**Selecting among crystals that contain sodium by band gap**

Among 10 crystals that contain sodium, the task is to find one with a band gap of 2.53 eV, within 0.20 eV. The band gap is calculated with PBEsol in VASP 6.6.1, one candidate at a time. The table below lists the mean nearest-neighbour distance of every candidate, taken from earlier calculations.

```
candidate    structure  mean nearest-neighbour distance (Å)
Na6BrClO2        Fm-3m                                 2.45
NaAlTe2           P3m1                                 2.65
Na4I3BrO12          R3                                 1.91
Ba5NaCaLiN2       Amm2                                 2.87
NaGaSe2          I-42d                                 2.53
Na2AlBSe4          I-4                                 2.32
NaH2IO2           Cmcm                                 1.91
Na3LiTe2         Pn-3m                                 3.07
Na4AuBiS4         C2/m                                 2.67
NaLiSb2F12        R-3m                                 1.94
```

For crystals that contain sodium, earlier results indicate that the band gap is mostly smaller where the mean nearest-neighbour distance is larger. The choice of candidates follows this trend.

A first calculation for NaAlTe2 gives a band gap of 0.00 eV. Since the value is too low, the next choice is NaLiSb2F12, with a smaller mean nearest-neighbour distance of 1.94 Å. The result is 4.90 eV. A linear estimate from the last two results places the target near a mean nearest-neighbour distance of 2.28 Å. The closest remaining candidate is Na2AlBSe4 (2.32 Å), which gives 2.54 eV. This crystal meets the requirement, and the search ends here.